# Searching crystals of space group Pm for a crystal with the wanted mean nearest-neighbour distance

Which of 13 crystals of space group Pm has a mean nearest-neighbour distance of 2.62 Å, to within 0.01 Å? I answer it with r2SCAN+D3(BJ) in VASP 6.6.1, one candidate after another. I start from the known mean atomic mass of the candidates, listed here.

| candidate | mean atomic mass (u) |
|---|---|
| ReW3Te6Se2 | 138.44 |
| ZnSn5O6 | 62.91 |
| Nb4Te5S3 | 92.15 |
| ZrTaW2Se5S3 | 94.24 |
| ZrTiSe3S3 | 59.02 |
| GaIn3Te4 | 115.57 |
| Ti2P3I3 | 71.17 |
| Zr4Te5Se3 | 103.32 |
| Sc2Sb2Te3Se3 | 95.31 |
| W4TeSe7 | 117.98 |
| InSbS | 89.55 |
| Ti2Te3Se3 | 89.43 |
| TaAlSe2S2 | 71.67 |

The choice follows a trend from earlier results for crystals of space group Pm: a higher mean atomic mass mostly comes with a larger mean nearest-neighbour distance. First comes Zr4Te5Se3. Its mean nearest-neighbour distance is 2.77 Å. The value is too high. Next is Ti2Te3Se3, with a lower mean atomic mass of 89.43 u, and it gives 2.62 Å. This meets the target 2.62 Å within the tolerance, and the search ends with this crystal.